I look for a minimum direct gap of 2.45 eV, within 0.10 eV, among 15 crystals of three elements. Each candidate is calculated separately with PBEsol in FLEUR. The structures were relaxed beforehand with PBE. Each candidate with its known mean atomic mass:

<table>
<tr><th>candidate</th><th>structure</th><th>mean atomic mass (u)</th></tr>
<tr><td>HgHF</td><td>half-Heusler</td><td>73.53</td></tr>
<tr><td>Mg2SiO4</td><td>spinel</td><td>20.10</td></tr>
<tr><td>Cs2TeCl6</td><td>Fm-3m</td><td>67.35</td></tr>
<tr><td>SrCeO3</td><td>P3m1</td><td>55.15</td></tr>
<tr><td>CuAuI2</td><td>P3m1</td><td>128.58</td></tr>
<tr><td>ZnGeO3</td><td>R-3</td><td>37.20</td></tr>
<tr><td>SnPbB12</td><td>P4/mmm</td><td>32.55</td></tr>
<tr><td>GeSnO3</td><td>Amm2</td><td>47.87</td></tr>
<tr><td>InAu7O4</td><td>C2/m</td><td>129.80</td></tr>
<tr><td>Si3SnC4</td><td>P3m1</td><td>31.38</td></tr>
<tr><td>Cd2Sb2O7</td><td>Fd-3m</td><td>52.76</td></tr>
<tr><td>AgBiO2</td><td>Pmc2_1</td><td>87.21</td></tr>
<tr><td>CuScO2</td><td>P6_3/mmc</td><td>35.12</td></tr>
<tr><td>ZrTiO4</td><td>P-4m2</td><td>33.85</td></tr>
<tr><td>AlB2N3</td><td>Imm2</td><td>15.10</td></tr>
</table>

I rely on a trend seen in earlier results for crystals of three elements: a higher mean atomic mass usually means a smaller minimum direct gap.

I start with Cd2Sb2O7. Its minimum direct gap comes out at 0.51 eV. That is below the target. Next is AlB2N3, with a lower mean atomic mass of 15.10 u. Result: 3.15 eV. A straight line through the last two results puts the target at a mean atomic mass of about 25.09 u. Of those left, Mg2SiO4 comes nearest, at 20.10 u. It gives 4.67 eV. The rule of thumb fails for Mg2SiO4: its result moved away from the target. The mean atomic mass alone is not enough. I continue. With the value too high, GeSnO3 comes next for its higher mean atomic mass of 47.87 u, and it gives 2.08 eV. The last two results, joined by a straight line, point to a mean atomic mass of about 43.90 u. I pick ZnGeO3, at 37.20 u, and get 2.21 eV. Too low a result was obtained, and the next candidate, Si3SnC4, was picked for its lower mean atomic mass of 31.38 u. Its result is 2.49 eV. So this is the one, and I stop here.